We look for the pressure that brings the volume per atom of LiNiO2 (R-3m) to 8.013 Å³, within 0.020 Å³, using PBEsol calculations in VASP. Only the settings 0, 2, 4 and 8 GPa are available for runs.

Starting at 2 GPa, the result is 8.129 Å³. The result so far is too high. As pressure lowers the volume per atom, the search moves to 4 GPa, which yields 8.020 Å³. The result is close enough to 8.013 Å³, and the search is complete after two runs.